The target is a maximum atomic spin moment of 1.10 μB, within 0.07 μB. The candidates are 12 crystals of space group P4/mmm. One candidate at a time is calculated with rVV10 in VASP. The structures used here come from an earlier relaxation with PBEsol. The density of states near the Fermi level of every candidate is known from earlier calculations. It is listed below.

| candidate | DOS within 0.2 eV of the Fermi level (states/eV per atom) |
|---|---|
| TiCu2Au | 0.763 |
| ZrHfV2N4 | 0.680 |
| MnAl2Ir | 0.517 |
| Mn2CdSi | 0.540 |
| MnAl2Co | 0.647 |
| MnAl | 0.553 |
| BaMnAu2 | 0.642 |
| Sr2FeRuO6 | 0.487 |
| FeNi | 0.647 |
| Sr2TiFeO6 | 0.199 |
| Sr2AlFeO6 | 0.260 |
| MnAl2Ni | 0.546 |

The choice of candidate follows a rule for crystals of space group P4/mmm. In earlier results, a higher density of states near the Fermi level mostly came with a smaller maximum atomic spin moment.

The calculation for Sr2AlFeO6 comes first. Its maximum atomic spin moment is 2.37 μB.

This is above the target. The next candidate should have a higher density of states near the Fermi level. The choice is Sr2FeRuO6 (0.487 states/eV per atom), which gives 2.77 μB.

The calculation for Sr2FeRuO6 did not bring the target closer. Clearly the density of states near the Fermi level does not decide alone. The search continues. To bring the value down, we take TiCu2Au, a crystal with a higher density of states near the Fermi level of 0.763 states/eV per atom. The result is 0.35 μB.

The linear estimate from the last two results is a density of states near the Fermi level of roughly 0.677 states/eV per atom. ZrHfV2N4, with 0.680 states/eV per atom, is the closest of those left, and its result is 1.06 μB.

This is the crystal sought. The search stops after four runs.